Which of 11 crystals that contain strontium has a mean nearest-neighbour distance of 2.4423 Å, within 0.0600 Å? Calculations with PET-MAD-S 1.6 in UPET 0.3.1 are run for one candidate at a time. The mean atomic mass is already known for every candidate. The table below lists it.

| candidate | structure | mean atomic mass (u) |
|---|---|---|
| BaSrW2O8 | I-4 | 60.1 |
| Sr2ZrHfO6 | Amm2 | 54.1 |
| Sr2HfRuO6 | P4/mbm | 55.1 |
| SrCaBi | Imm2 | 112.2 |
| SrSeO3 | P2_1/m | 42.9 |
| LiSrH3 | cubic perovskite | 19.5 |
| SrLaBi | I4/mmm | 145.2 |
| SrCaMg4 | P6_3mc | 37.5 |
| Na2SrSiS4 | I-4 | 36.2 |
| SrZrZn6Ge3 | P-6 | 71.7 |
| SrHfZn6Ge3 | P-6 | 79.7 |

Among crystals that contain strontium, the mean atomic mass and the mean nearest-neighbour distance mostly rise together, according to earlier results. The search uses this relation.

The first candidate is SrCaMg4. Its mean nearest-neighbour distance comes out as 3.3489 Å.

The result is above the target. Moving to a lower mean atomic mass leads to LiSrH3, whose mean atomic mass is 19.5 u. The calculation gives 2.0581 Å.

Fitting a straight line through the last two results points to a mean atomic mass of about 24.9 u. Na2SrSiS4 is the closest candidate left, at 36.2 u, and gives 2.4179 Å.

With this result the sought crystal is found. The search is complete.